**Adjusting biaxial strain in the (10-10) plane to reach a target volume per atom in SiC (P3m1)**

Goal: find the biaxial strain in the (10-10) plane at which the volume per atom of SiC (P3m1) equals 10.382 Å³ to within 0.010 Å³. Method: Vashishta calculations in LAMMPS 22 Jul 2025. The available settings are 0, +0.5, +1 and +1.5 %. Values between them cannot be run.

At +1.5 %, the first run gives 10.524 Å³.

At this point the result is too high. It is known that stretching a crystal usually gives it more volume. Applying this, the next setting is +1 %, and the run gives 10.454 Å³.

The linear estimate from the last two runs is about +0.49 %. At +0.5 %, the nearest available setting, the result is 10.385 Å³.

This result is within the tolerance, and the search ends after three runs.

All runs from this section are collected in the following table, in the order they were carried out.

```json
[
  {"strain (%)": 1.5, "volume per atom (Å³)": 10.524},
  {"strain (%)": 1, "volume per atom (Å³)": 10.454},
  {"strain (%)": 0.5, "volume per atom (Å³)": 10.385}
]
```